## Locating a target lattice parameter a for H4C9N2O (C2/m) by varying the pressure

To find the pressure that brings the lattice parameter a of H4C9N2O (C2/m) to 9.88 Å within 0.02 Å, a series of vdW-DF3-opt2 calculations was run in Quantum ESPRESSO 7.5. Calculations are, however, available only at 0, 1, 2 and 4 GPa, so the answer must be drawn from these settings alone.

At 0 GPa, the calculation yields 10.32 Å. 1 GPa is the setting taken next. The reasoning is straightforward: the value is at present too high, and pressure usually shortens the lattice parameters. At 1 GPa the calculation gives 10.16 Å. A straight line through the last two runs reaches the target at about 2.7 GPa. The nearest available setting is 2 GPa, which gives 10.06 Å. A linear estimate from the last two points places the target near 3.8 GPa, so the next run is at 4 GPa, the closest setting available. It gives 9.88 Å. This agrees with the target of 9.88 Å to within the tolerance, and the search ends after four runs.

All the runs discussed in this section are collected below, in order of execution.

```json
[
  {"pressure (GPa)": 0, "a (Å)": 10.32},
  {"pressure (GPa)": 1, "a (Å)": 10.16},
  {"pressure (GPa)": 2, "a (Å)": 10.06},
  {"pressure (GPa)": 4, "a (Å)": 9.88}
]
```